Setting the volume per atom of GaInSbP (R3m) by varying the biaxial strain in the (0001) plane

At which biaxial strain in the (0001) plane does the volume per atom of GaInSbP (R3m) reach 26.969 Å³, within 0.030 Å³? Runs with PBEsol in the unnamed code answer this. Only the settings -1.5, -1, -0.5 and 0 % are available for calculation, and no values in between can be run.

The first run, at -1 %, gives 26.593 Å³.

It is known that stretching a crystal usually gives it more volume. Because the current value is too low, the next run used 0 % and obtained 26.977 Å³.

Since the result is within the tolerance, the search ends.

Interpolating between the runs places exactly 26.969 Å³ near -0.021 %.